Goal: a mean nearest-neighbour distance of 2.491 Å (within 0.003 Å) for Al3Cu4Ru3 (Pm), to be reached by adjusting the pressure. All runs used PBEsol in VASP. Settings available for the runs: 0, 2.5, 5 and 10 GPa. Nothing in between could be run.

First run at 0 GPa: 2.504 Å. Result too high. Because pressure usually brings the atoms closer together, the search moved to 5 GPa, which returned 2.474 Å.

A linear estimate placed the target at about 2.2 GPa. The run was made at 2.5 GPa instead, as the nearest possible setting, and gave 2.490 Å. The search ended here, since the result was inside the tolerance. Total: three runs.